Calculations with PET-OMat-S in UPET were run one candidate at a time to find which of 12 crystals that contain iron gives a density of 4.089 g/cm³ within 0.200 g/cm³.

The mean atomic mass was known for each candidate in advance:

```
candidate       structure  mean atomic mass (u)
Ga3Fe            P4_2/mnm                 66.25
FeNi3O4             Pm-3m                 36.99
HfMn3Fe3Si6            P2                 52.26
FeNi4Pd2             C2/m                 71.92
BiFeO3               P4mm                 62.56
Fe2OF3               Cmcm                 30.78
Fe3GeC2          P6_3/mmc                 44.03
FeCo3Ni3Pt           C2/m                 75.48
La2FeO4            I4/mmm                 56.81
CdFeCoSb2P6O24         R3                 29.73
MnFe2Ni9             Cmmm                 57.91
Fe2CS              Pmc2_1                 38.94
```

Previous results for crystals that contain iron had shown that a higher mean atomic mass was mostly accompanied by a higher density, and the next pick was based on this.

BiFeO3 was calculated first. Its density came out at 7.461 g/cm³. To bring the value down, a lower mean atomic mass was needed. FeNi3O4, at 36.99 u, was calculated and returned 6.307 g/cm³. Since the value exceeded the target, CdFeCoSb2P6O24 was chosen for its lower mean atomic mass of 29.73 u. The result was 3.775 g/cm³. The last two results, joined by a straight line, indicated a mean atomic mass of roughly 30.63 u. The next candidate was Fe2OF3 (30.78 u), giving 4.220 g/cm³. This crystal satisfied the criterion, and the search was closed.